### Tuning of the volume per atom of PrAlSn (I4_1md) by biaxial strain in the (001) plane

The biaxial strain in the (001) plane at which the volume per atom of PrAlSn (I4_1md) reaches 25.5 Å³ within 0.1 Å³ is sought. It is determined by PBE calculations with VASP 6.6.1. Only -3, -1.5, 0, +1.5 and +3 % are supported as settings for new runs.

The first run, at +3 %, gives 27.6 Å³. It is known that stretching a crystal usually gives it more volume. With the current value too high, +1.5 % was therefore chosen next, and 27.0 Å³ was obtained.

Not far enough yet. The next run is made further on, at -1.5 %, and gives 26.0 Å³. From a straight line through the last two results, the target is expected at about -3.0 %. The run at -3 %, the nearest possible, gives 25.5 Å³. This result lies within the tolerance of the target value, so no further runs were made.